We searched 10 crystals of four elements for one with an effective hole mass of 1.5 mₑ, to within 0.1 mₑ. Candidates were calculated one after the other with HSE06 in VASP 6.6.1. All structures were taken from an earlier relaxation with r2SCAN.

The table below gives the band gap for each candidate, as obtained in earlier calculations.

\begin{tabular}{lrr}
\hline
candidate & structure & band gap (eV) \\
\hline
Na2BiSbO4 & C2 & 2.027 \\
Cs2BiSbO4 & C2 & 3.309 \\
TiSi2GeO8 & Pm & 3.003 \\
Al2CuAsSe2 & I-4m2 & 1.839 \\
Ca3HfTiO7 & I4mm & 3.251 \\
Al2BAsP2 & P3m1 & 1.406 \\
Pb4TeSO10 & Cm & 2.858 \\
GaIn2As2P & I-4m2 & 0.867 \\
Al4SbAs2P & P-42m & 1.242 \\
Zn2BeSeS2 & P3m1 & 3.161 \\
\hline
\end{tabular}

For crystals of four elements, earlier results indicate that the effective hole mass is mostly larger where the band gap is larger. The choice of candidates follows this trend.

The first candidate is GaIn2As2P, whose effective hole mass comes out as 0.1 mₑ.

This is too low, so the next candidate should have a larger band gap. We chose Na2BiSbO4, with a band gap of 2.027 eV, which gives 1.1 mₑ.

The result falls short of the target, which points to a crystal with a larger band gap. For Pb4TeSO10, with 2.858 eV, the value is 1.5 mₑ.

With this result, the crystal is identified after three runs.